This memo reports a search among 13 films that contain tellurium for one with an ionisation energy of 4.57 eV, to within 0.04 eV. Candidates are calculated one after another with PBEsol using the unnamed code.

Below are the candidates with their band gap, obtained in earlier calculations.

| candidate | crystal structure | film | band gap (eV) |
|---|---|---|---|
| Cd4HgTe4Se(100) | Imm2 | 4.5 Å | 1.80 |
| ZnSnTeSe(11-20) | R3m | 6.1 Å | 0.22 |
| ScZn2Te3H(11-20) | P-6m2 | 3.9 Å | 0.71 |
| CdCu2SiTe4(100) | I-42m | 15.2 Å | 0.62 |
| ZnTe(110) | zinc blende | 13.0 Å | 1.66 |
| Ge3TeSeS(11-20) | P3m1 | 9.9 Å | 0.54 |
| ZnCd2Te3(100) | Imm2 | 8.9 Å | 1.54 |
| ZnBeTe2(110) | I-42d | 4.1 Å | 2.55 |
| Cd6TeS5(100) | C2 | 6.3 Å | 1.50 |
| ScGe2SbTe5(010) | Cm | 11.9 Å | 0.81 |
| Mg2Zn4Te3S3(010) | Cm | 12.4 Å | 1.77 |
| Pb4TeSe2S(110) | P4mm | 6.1 Å | 1.03 |
| HgZnTe2(11-20) | R3m | 8.9 Å | 1.10 |

As earlier results for films that contain tellurium show, a larger band gap usually means a higher ionisation energy. Candidates are chosen with this in mind. The first candidate is Cd4HgTe4Se(100), and its ionisation energy comes out as 5.37 eV. With the result too high, the search moves to Ge3TeSeS(11-20), whose band gap is 0.54 eV, a smaller value. It yields 4.74 eV. That is too high, so a crystal with a smaller band gap is next: ZnSnTeSe(11-20), with a band gap of 0.22 eV. It gives 4.56 eV. The crystal meets the requirement, so no further candidates are checked. Total: three runs.